The aim is to find the biaxial strain in the (001) plane that brings the band gap of ScTaO4 (Cmmm) to 2.408 eV, within 0.004 eV. Each run is a PBEsol calculation in GPAW with local orbitals. The structures used here come from an earlier relaxation with PBE. For reference, the available settings are -3.6, -2.4, -1.2 and 0 %, and no others.

A first run is made at −2.4 %. The result is 2.377 eV. With the value too low and only one point so far, we add a run at −3.6 %, which gives 2.405 eV. The result meets the target within the tolerance, which ends the search after two runs.